Reaching a target Fermi velocity for TiPt (CsCl type) by adjusting the pressure

Here is our question. At which pressure does the Fermi velocity of TiPt (CsCl type) reach 3.95 ×10⁵ m/s, within 0.01 ×10⁵ m/s? We answer it with PBEsol calculations in GPAW 26.7.0. Only the following settings can be chosen for a run: 0, 3, 6 and 9 GPa.

The first run is at 3 GPa. It gives 4.01 ×10⁵ m/s. The target is lower than this. With only one run, the direction is unknown. So we also calculate at 6 GPa, which yields 4.06 ×10⁵ m/s.

Let us use a straight line through the last two results. It suggests about -0.6 GPa. The closest setting we can run is 0 GPa. The result there is 3.95 ×10⁵ m/s. We have hit the target within the tolerance. The search is over.